## The band gap of crystals of two elements: locating a crystal with a wanted value

The task is to find which of 9 crystals of two elements has a band gap of 1.34 eV, within 0.20 eV. For this, the band gap of one candidate after another is calculated with PBE0, using the unnamed plane-wave code. The following table lists the mean atomic mass of each candidate, which is already known.

```
candidate     structure  mean atomic mass (u)
NaBr          rock salt                  51.4
ZrS2          CdI2 type                  51.8
GeS2           P4_2/nmc                  45.6
CdSe        zinc blende                  95.7
AgI           rock salt                 117.4
CoSb3      skutterudite                 106.1
MnI2          CdI2 type                 102.9
SiO2           P4_2/nmc                  20.0
NaI         zinc blende                  74.9
```

The choice of candidates can be guided by earlier results for crystals of two elements. In those, the band gap was mostly smaller when the mean atomic mass was higher.

1. The search is started with NaI. Its band gap comes out as 5.51 eV.
2. A higher mean atomic mass should bring the value down, so CoSb3 is chosen, with 106.1 u. Its result is 1.24 eV.

The target, 1.34 eV, is met within the tolerance, so the search ends with this crystal after two runs.